To find a band gap of 8.092 eV within 0.200 eV among 8 crystals of space group Pm-3m that contain chlorine, we calculated the candidates one at a time with PBE0@PBE in GPAW 26.7.0. The structures used here come from an earlier relaxation with PBEsol. We already have the mean atomic mass for all candidates, as shown here:

```
candidate,mean atomic mass (u)
Ca3AsCl3,43.1
RbK3Cl4,43.1
RbAg3Cl4,68.9
Li4Br3Cl,37.9
Rb3KCl4,54.7
K4ICl3,48.7
Rb3AgCl4,63.3
Li4BrCl3,26.8
```

For crystals of space group Pm-3m that contain chlorine, earlier results point to a rule: a higher mean atomic mass usually means a smaller band gap. That guides the choice of candidates.

The first candidate is K4ICl3, with a band gap of 6.499 eV. Too low. We move to a lower mean atomic mass and try Li4Br3Cl (37.9 u), which gives 7.382 eV. Drawing a straight line through the last two points, the target should sit near a mean atomic mass of 29.2 u. Li4BrCl3 is nearest among those left, with 26.8 u, and comes out at 8.167 eV. This is the crystal the search was after, found after three runs.